### Finding the pressure at which BaSrZr2S6 (P-6m2) reaches a target lattice parameter c

At what pressure does BaSrZr2S6 (P-6m2) reach a lattice parameter c of 6.173 Å, within 0.004 Å? Calculations with PET-MAD-S 1.6 in UPET 0.3.1 can answer that, as follows. Runs can be set up at 0, 0.5, 1 and 2 GPa, but not at any setting other than these.

At 2 GPa the result is 6.120 Å.

So far the result is too low, and because pressure usually shortens the lattice parameters, the search moves to 0.5 GPa. That run gives 6.171 Å.

That is within tolerance of the target, so the search stops here.